We determine the pressure at which the mean nearest-neighbour distance of Rb2SnBr6 (Fm-3m) reaches 2.808 Å within 0.004 Å, using PBEsol calculations in Quantum ESPRESSO. Calculations are available only at the following settings: 0, 1, 2, 3 and 4 GPa.

At 0 GPa, the initial calculation yields 2.870 Å. The result so far is too high. Given that pressure usually brings the atoms closer together, 2 GPa is chosen next and yields 2.824 Å. From a straight line through the last two runs, the target lies at about 2.7 GPa. The run at 3 GPa, the closest available setting, gives 2.807 Å. This lies within the tolerance, and the search ends.